Which of the 14 films with (11-20) faces has an ionisation energy of 5.834 eV, within 0.060 eV? We calculate the ionisation energy of one candidate after another with LAK in VASP. The crystal structures had been relaxed beforehand with a different method, PBEsol.

Each candidate has already had its band gap calculated, and these earlier results are summarised below.

| candidate | crystal structure | film | band gap (eV) |
|---|---|---|---|
| AlBN2(11-20) | P3m1 | 8.6 Å | 3.054 |
| Cs2BrCl(11-20) | R-3m | 5.0 Å | 4.822 |
| Al2SbP(11-20) | P3m1 | 8.2 Å | 1.661 |
| Sn2SeS(11-20) | R-3m | 8.3 Å | 1.081 |
| Ge2SnS3(11-20) | P3m1 | 7.7 Å | 1.226 |
| InAlN2(11-20) | R3m | 6.6 Å | 1.414 |
| ScTlSe2(11-20) | R-3m | 7.8 Å | 1.637 |
| Cd5Te2SeS2(11-20) | R3m | 4.3 Å | 2.408 |
| Ga5As4P(11-20) | R3m | 6.0 Å | 0.621 |
| CdHgS2(11-20) | R3m | 8.3 Å | 1.645 |
| AlN(11-20) | wurtzite | 9.3 Å | 3.553 |
| Pb2SeS(11-20) | R-3m | 4.2 Å | 1.966 |
| GeS(11-20) | R3m | 22.6 Å | 0.713 |
| YHSe(11-20) | P-6m2 | 5.7 Å | 1.583 |

Among films with (11-20) faces, a larger band gap has mostly gone together with a higher ionisation energy in earlier results. This trend, which we apply only within films with (11-20) faces, guides our choice.

The search starts with Al2SbP(11-20), for which the result is 5.289 eV. Since the result is below the target, we turn to a crystal with a larger band gap, namely Cd5Te2SeS2(11-20) (2.408 eV). It gives 5.864 eV. This is the crystal we were looking for, so the search ends here after two runs.